Among 11 crystals of space group P2_1/m, one with a density of 8.0 g/cm³, within 0.3 g/cm³, is sought. Calculations with PBEsol in VASP are run one candidate at a time. The candidates and their known mean atomic masses are listed below.

| candidate | mean atomic mass (u) |
|---|---|
| KIO3 | 42.80 |
| ZrHfTiN3 | 59.93 |
| NiIrGe2 | 99.04 |
| Zr2TiN3 | 45.39 |
| TiW | 115.85 |
| SrSnO2 | 59.58 |
| LaYO3 | 55.16 |
| CoNiSi2 | 43.45 |
| Ti3P2N2 | 33.37 |
| TiTaSi2 | 71.25 |
| MgSb2 | 89.27 |

Among crystals of space group P2_1/m, a higher mean atomic mass mostly goes with a higher density. This follows from earlier results and guides the search. LaYO3 is the first candidate. It gives 6.3 g/cm³. This is too low, so the next candidate has a higher mean atomic mass: TiTaSi2, with 71.25 u. It gives 8.0 g/cm³. This matches the target of 8.0 g/cm³. The search stops with this crystal.